# Screening nitrogen vacancies in crystals that contain nitrogen for a target defect formation energy

The aim of this numerical experiment is to find, among 8 nitrogen vacancies in crystals that contain nitrogen, one whose defect formation energy is 3.3 eV within 0.1 eV. The defect formation energy is calculated with PET-MAD-S 1.6+D3(BJ) in UPET, one candidate at a time.

The table below gives, for each candidate, the maximum shift of a host atom obtained in earlier calculations.

```
candidate,crystal structure,defect,max. shift of a host atom (Å)
ScAlInN3,P3m1,"N vacancy (next to 3 In and 3 Sc), −1.5% biaxial strain in the (0001) plane, cell of 23 atoms",0.087
Si3Ge3N8,P-6,"N vacancy (next to 2 Ge and 1 Si), cell of 27 atoms",0.133
Sc3Al4GaN8,R-3m,"N vacancy (next to 3 Al and 3 Sc), cell of 31 atoms",0.021
AlIn2N3,P3m1,"N vacancy (site 6 of 6), cell of 47 atoms",0.357
Hf3N4,I-43d,"N vacancy, cell of 27 atoms",0.123
TaNb5N6,Pmm2,"N vacancy (site 1 of 4), cell of 23 atoms",0.032
YSc4N5,Immm,"N vacancy (site 2 of 3), cell of 29 atoms",0.134
Ge3N4,P31c,"N vacancy (site 2 of 4), cell of 27 atoms",0.150
```

For nitrogen vacancies in crystals that contain nitrogen, earlier results indicate that a larger maximum shift of a host atom mostly comes with a lower defect formation energy, so the next candidate is picked accordingly.

The first candidate is the N vacancy in YSc4N5, for which the defect formation energy comes out as 4.5 eV. Because the last result is too high, we move to the N vacancy in AlIn2N3, whose maximum shift of a host atom of 0.357 Å is larger. The calculation yields 3.3 eV. This crystal thus meets the target within the tolerance, which concludes the search after two runs.